**Searching among crystals of space group C2/m for a given volume per atom**

This search looked for a crystal among 16 crystals of space group C2/m with a volume per atom of 29.30 Å³, within 0.80 Å³. The volume per atom was computed one candidate at a time, with r2SCAN in VASP 6.6.1.

Before the search began, the mean atomic mass of each candidate was known. It is given below.

```
candidate	mean atomic mass (u)
TaFeO4	50.1
Ga3Ag2Sn	90.6
TiO	31.9
Pb3TeSe2	151.2
TaNb4N5	62.3
NaLi3C2O6	13.7
Zr3SnO8	43.4
TaNb3C4	63.5
PdPt3Si8	76.4
ZrNbSi4	49.4
Pb4TeSeS2	137.4
MnCo2Se4	69.8
Sn6Te2SeS3	95.2
NaNiO2	28.4
HfNbN2	74.9
CrPdO2	47.6
```

Since earlier results for crystals of space group C2/m mostly paired a higher mean atomic mass with a larger volume per atom, this was used to decide which candidate to try.

1. I started with TaNb4N5, which gave 10.83 Å³.
2. This was too low, so a crystal with a higher mean atomic mass was chosen next: Pb3TeSe2, whose mean atomic mass was 151.2 u. It gave 31.24 Å³.
3. From a straight line through the last two results, the target corresponded to a mean atomic mass of about 142.7 u. Among the candidates left, Pb4TeSeS2 was nearest at 137.4 u. Its result was 29.26 Å³.

Since this was close enough to 29.30 Å³, this crystal was the one looked for and the search ended after three runs.